We look for the share of Ba replaced by Ca at which Ba3PbO (Pm-3m) has a volume per atom of 29.124 Å³, within 0.500 Å³. The runs use PBEsol in VASP 6.6.1. We can only run the calculations at 0, 33.3, 66.7 and 100 %.

The first run, at 100 %, gives 22.174 Å³. After a first run at the end of the range that came out too low, only one direction is left. 66.7 % gives 26.041 Å³. The linear estimate is about 40 %. We use 33.3 %, the nearest setting, and obtain 29.233 Å³. That is close enough to 29.124 Å³. The search stops after three runs.

The runs appear below in the order in which they were done.

| share replaced (%) | volume per atom (Å³) |
|---|---|
| 100 | 22.174 |
| 66.7 | 26.041 |
| 33.3 | 29.233 |